# Matching a prescribed mean nearest-neighbour distance within a set of crystals of four elements

We seek, among 13 crystals of four elements, a crystal whose mean nearest-neighbour distance equals 1.91 Å to within 0.02 Å. Each candidate is computed in turn with SevenNet-l3i5 in SevenNet 0.13.0. Below, the candidates are listed with their known mean atomic mass.

```
candidate	mean atomic mass (u)
Sr2TiSi2O8 (P4bm)	31.33
MgZnGe2O6 (R3)	33.09
Sc2Mn2N3Cl3 (P-6m2)	34.82
CsRb3ICl3 (Pm-3m)	77.82
MgZnSn2O6 (R3)	42.31
CuPtTeS (I-4m2)	104.57
Ba3ZrNb2O9 (P4/mmm)	55.53
TiVW2O10 (Pmm2)	44.75
Hf3SiGe2N8 (C2/m)	58.63
Zr2Hf3C4N (R3m)	78.00
VRuBi2O6 (P4/mmm)	66.60
BaSrRu2O6 (Amm2)	52.31
Si3GeSnC3 (P3m1)	38.95
```

Among crystals of four elements, a higher mean atomic mass has mostly gone with a larger mean nearest-neighbour distance in earlier results. The choice of candidates follows this trend.

The calculation for VRuBi2O6 comes first and returns 2.12 Å. Next is Ba3ZrNb2O9, whose mean atomic mass of 55.53 u is lower. Its result is 2.25 Å. The result for Ba3ZrNb2O9 moved away from the target, against the rule of thumb, so mean atomic mass is not the only factor. The search continues. Since the value is too high, Si3GeSnC3 is tried next, having a lower mean atomic mass of 38.95 u. It yields 2.01 Å. From a straight line through the two latest points, the target lies near a mean atomic mass of 32.04 u. We calculate Sr2TiSi2O8, at 31.33 u, and obtain 1.79 Å. Linear estimation from the latest pair suggests a mean atomic mass near 35.49 u, so Sc2Mn2N3Cl3 (34.82 u) is next, yielding 2.16 Å. A lower mean atomic mass is needed, and MgZnGe2O6 (33.09 u) is calculated next, returning 1.92 Å. This crystal is the one sought, and the search ends after six runs.